The question for this entry: at which pressure does the band gap of Na2PdC2 (P-3m1) reach 1.48 eV, within 0.02 eV? We answer it with HSE06@PBE calculations in GPAW. Keep in mind that the geometries were taken from an r2SCAN relaxation done beforehand. The setup allows runs at 0, 2.5, 5 and 10 GPa and at nothing in between.

We start at 0 GPa and get 1.61 eV. Because the first run already used an extreme setting and its value was too high, the search can only move in one direction. We tried 5 GPa next, which gives 1.38 eV.

A linear estimate from the last two runs points to about 2.8 GPa. We run at the closest available setting, 2.5 GPa, and get 1.49 eV. This is within the tolerance, and the search is complete after three runs.

The table below collects every run mentioned so far, kept in the order it was carried out.

```
pressure (GPa)	band gap (eV)
0	1.61
5	1.38
2.5	1.49
```